The target is a mean nearest-neighbour distance of 1.905 Å for SiSn3O8 (R-3), to within 0.002 Å. The setting varied is biaxial strain in the (0001) plane, and each run uses PBEsol in VASP. Runs exist for 0, +0.8, +1.6 and +2.4 % only.

A first calculation at +1.6 % returns 1.927 Å. So far the result is too high, and stretching a crystal usually moves its atoms apart. The search therefore moves to +0.8 %, which gives 1.916 Å.

On a straight line through the previous two results the target falls at about 0.00 %. Running at 0 %, the nearest setting, gives 1.905 Å. The search is complete after three runs, since the result lies within the tolerance.

Listed in order of execution, the runs are as follows.

```json
[
  {"strain (%)": 1.6, "mean nearest-neighbour distance (Å)": 1.927},
  {"strain (%)": 0.8, "mean nearest-neighbour distance (Å)": 1.916},
  {"strain (%)": 0, "mean nearest-neighbour distance (Å)": 1.905}
]
```